We want the strain along [100] under uniaxial stress at which Si3Ge5Sn2 (C2) has a minimum direct gap of 0.684 eV, to within 0.004 eV, and we find it with PBE calculations in GPAW 26.7.0. The crystal structures were relaxed beforehand with PBEsol, a different method from the one used for these values. Only -3, -2, -1 and 0 % are available as settings for the runs.

We start at 0 % and get 0.702 eV. The opening run sat at one end of the range of settings, and its value was too high. With only one direction left to explore, we move to −2 %, which produces 0.655 eV. A straight line through the last two runs reaches the target at about −0.8 %. The nearest available setting is −1 %, which gives 0.685 eV. That is close enough, and the search ends.

The table below lists every run described above, in the order in which they were made.

| strain (%) | minimum direct gap (eV) |
|---|---|
| 0 | 0.702 |
| −2 | 0.655 |
| −1 | 0.685 |